**Candidates among crystals of space group P3m1 for a required maximum zone-centre phonon frequency without LO shift**

A maximum zone-centre phonon frequency without LO shift of 338 cm⁻¹, within 20 cm⁻¹, was sought among 10 crystals of space group P3m1 by calculating one candidate at a time with LDA in VASP 6.6.1. The bulk modulus of each candidate, as known from earlier calculations, is listed in the following table.

```
candidate   bulk modulus (GPa)
Al3SbAsP                  70.3
MgZn2O3                  151.0
Al3As2P                   79.8
Mg3ZnSe4                  55.1
TiAsCl                    38.4
CaZrO3                   158.1
TiSiC2                   185.2
ZrMoCN                   312.9
AlGa2As3                  75.0
Al3Ga3As5P                77.5
```

In the search, use was made of the tendency, seen in earlier results for crystals of space group P3m1, of a higher bulk modulus to go mostly with a higher maximum zone-centre phonon frequency without LO shift.

A value of 630 cm⁻¹ was obtained for the first candidate, CaZrO3. This result is too high, so a candidate with a lower bulk modulus was taken next: TiAsCl, with a bulk modulus of 38.4 GPa. It gave 326 cm⁻¹. This crystal was therefore identified as the one sought, after two runs.